Our task is to find the biaxial strain in the (0001) plane for which the band gap of Al3As2P (P3m1) comes to 1.242 eV, allowing a deviation of 0.008 eV. The calculations are done with PBEsol in VASP. Only a fixed set of settings is available for the runs, namely -0.5, 0, +0.5 and +1 %.

Our first calculation is at +0.5 %. The result is 1.294 eV. That is higher than we want. One run alone does not show which way the setting should change, so a second run follows at +1 %, giving 1.308 eV. That moved us away from the target. We therefore go to the other side, to 0 %, and get 1.257 eV. A linear estimate from the last two runs puts the target at roughly -0.29 %. The nearest setting available is -0.5 %, and the run there yields 1.216 eV. Here the search stops without success. Settings -0.5 % and 0 % sit next to each other, and their results fall on either side of 1.242 eV, but neither is close enough. The nearer one is 0 %, which gave 1.257 eV. Drawing a straight line between the two results puts the target at roughly -0.18 %.